# Screening crystals with the zinc-blende structure by longitudinal speed of sound

Task: pick out, from 11 crystals with the zinc-blende structure, one with a longitudinal speed of sound of 7.8 km/s (within 0.2 km/s). The longitudinal speed of sound comes from PET-OMAD-S runs in UPET, one crystal per run. The mean atomic mass of each candidate is known in advance. Here it is.

| candidate | mean atomic mass (u) |
|---|---|
| CuS | 47.8 |
| BaO | 76.7 |
| BeO | 12.5 |
| GaBi | 139.4 |
| ZnS | 48.7 |
| AlP | 29.0 |
| ZnSe | 72.2 |
| MgTe | 76.0 |
| ZnTe | 96.5 |
| ZnO | 40.7 |
| GaN | 41.9 |

Earlier work on crystals with the zinc-blende structure helps here. In those crystals, the longitudinal speed of sound mostly falls as the mean atomic mass rises. So we pick candidates accordingly. We begin with ZnSe. It gives 4.3 km/s. Too low. The next candidate should have a lower mean atomic mass. We take BeO (12.5 u), which gives 11.5 km/s. The last two results, joined by a straight line, point to a mean atomic mass of roughly 43.2 u. Next: GaN (41.9 u), result 7.2 km/s. A straight line through the last two results puts the target at a mean atomic mass of about 37.8 u. Of the candidates left, ZnO comes nearest, at 40.7 u, and it gave 5.8 km/s. Against the rule of thumb, ZnO takes us further from the target. The mean atomic mass is clearly not the only factor. We keep going. A lower mean atomic mass should bring the value up. So we try AlP, at 29.0 u. The result is 7.7 km/s. That is the crystal we wanted. It took five runs.